### Tuning the volume per atom of AlGa2As2P (I-4m2) by varying the biaxial strain in the (100) plane

In this example, the biaxial strain in the (100) plane is sought at which the volume per atom of AlGa2As2P (I-4m2) reaches 20.782 Å³, within 0.050 Å³. The question is answered by calculations with r2SCAN+D3(BJ) in GPAW. For this question, the settings at which runs can be carried out are -3.6, -2.4, -1.2 and 0 %, and no others.

The first run is made at 0 %, and a value of 21.814 Å³ is obtained. The result obtained so far is too high. This can be corrected by using the fact that stretching a crystal usually gives it more volume. On that basis −2.4 % is chosen, giving 21.098 Å³. From the last two runs, a straight line gives about −3.5 % for the target. The closest available setting, −3.6 %, is chosen, and 20.764 Å³ is found. The target is therefore met within the tolerance, and the search ends here after three runs.

The table below summarises the runs described above, listed in the order in which they were performed.

| strain (%) | volume per atom (Å³) |
|---|---|
| 0 | 21.814 |
| −2.4 | 21.098 |
| −3.6 | 20.764 |